Finding the biaxial strain in the (001) plane that gives GaIn3P4 (P-4m2) its wanted band gap

Calculations with PBE in VASP tell us at which biaxial strain in the (001) plane the band gap of GaIn3P4 (P-4m2) equals 0.587 eV within 0.007 eV. The available runs use -1.6, -0.8, 0, +0.8 and +1.6 %, and nothing lies in between.

At 0 %, the first calculation yields 0.567 eV. The result lies below the target, and one run leaves the direction open. We therefore calculate at -0.8 % and find 0.590 eV. That is close enough to the target of 0.587 eV, and the search ends here.